## Screening of crystals that contain carbon for refractive index

Among 12 crystals that contain carbon, a crystal with a refractive index of 2.74 within 0.05 is sought. The refractive index is obtained for one candidate after another from r2SCAN calculations in the unnamed code.

For each candidate, the minimum direct gap is already known from previous calculations and is listed below.

| candidate | structure | minimum direct gap (eV) |
|---|---|---|
| CaCO3 | R-3c | 5.91 |
| GeC | P3m1 | 3.54 |
| KCaCO3F | P-6m2 | 4.98 |
| ZnCO3 | R-3c | 5.34 |
| ThCN | C2/m | 2.18 |
| LiC | Immm | 3.98 |
| SiCN2 | Pmn2_1 | 2.67 |
| Si7PbC8 | Pm | 1.31 |
| Al4CN2O | I-42m | 3.04 |
| ZrSi7C8 | Pm | 2.16 |
| CN | Pnnm | 4.97 |
| YAlCO | P6_3mc | 2.50 |

For crystals that contain carbon, earlier results indicate that the refractive index is mostly lower where the minimum direct gap is larger. This trend is used to select the next candidate.

1. For CaCO3, the first candidate, the calculated refractive index is 1.62.
2. With the result too low, a candidate with a smaller minimum direct gap is selected, namely ThCN at 2.18 eV. It yields 2.56.
3. From a straight line through the previous two results, the target should lie at a minimum direct gap of about 1.47 eV. The nearest remaining crystal, Si7PbC8 at 1.31 eV, gives 2.72.

This crystal meets the target of 2.74 within the tolerance and is the one sought.